Using PBE in VASP 6.6.1, I went through 13 crystals of four elements one at a time to find one with a formation energy of -2.92 eV/atom, allowing 0.10 eV/atom.

Earlier calculations had given the volume per atom for every candidate, listed below.

\begin{tabular}{lr}
\hline
candidate & volume per atom (Å³) \\
\hline
Ce2AlGaO6 (R-3) & 11.47 \\
Pb8Te3Se3S2 (Pm) & 38.49 \\
Al3Ga3AsP5 (Pmm2) & 21.30 \\
Cs4PdPtC4 (P-3m1) & 30.25 \\
Mg6AlB3S12 (Pm) & 19.18 \\
CsY2AsC (P4mm) & 35.26 \\
Pd3Pt3Si2Ge (P-62m) & 15.13 \\
Pd2Pt2SiGe3 (Pm) & 16.39 \\
AlGa4SbN6 (P3m1) & 12.52 \\
Al7Cu3Ir2Ru2 (P4mm) & 13.51 \\
In8Sb4As3P (P3m1) & 32.60 \\
Ba3Ti2PbO9 (Amm2) & 14.15 \\
ErMn2Al8In2 (Cmcm) & 17.25 \\
\hline
\end{tabular}

Among crystals of four elements, earlier results showed volume per atom and formation energy mostly rising together: a larger volume per atom usually meant a higher formation energy. This guided the choice. The first candidate was Ba3Ti2PbO9, and its formation energy came out as -2.63 eV/atom. That was too high, so I took a crystal with a smaller volume per atom next: Ce2AlGaO6, with a volume per atom of 11.47 Å³. It gave -2.88 eV/atom. That matched the target of -2.92 eV/atom within the tolerance, which made this crystal the answer.